### Setting the band gap of MgO (rock salt) by adjusting the biaxial strain in the (110) plane

We look for the biaxial strain in the (110) plane that brings the band gap of MgO (rock salt) to 5.3 eV, allowing a deviation of 0.1 eV. Each run uses r2SCAN+rVV10 in VASP 6.6.1. The available settings are -1, 0, +1 and +2 %, and no other values can be run.

The search begins with a run at 0 %, which gives 5.8 eV. The value is above the target. With only one run, the direction is not yet known, so we try −1 % as well and obtain 5.9 eV.

The direction was wrong, so we go to the other side and run at +2 %. The result is 5.3 eV. This meets the target of 5.3 eV within the tolerance, and the search ends.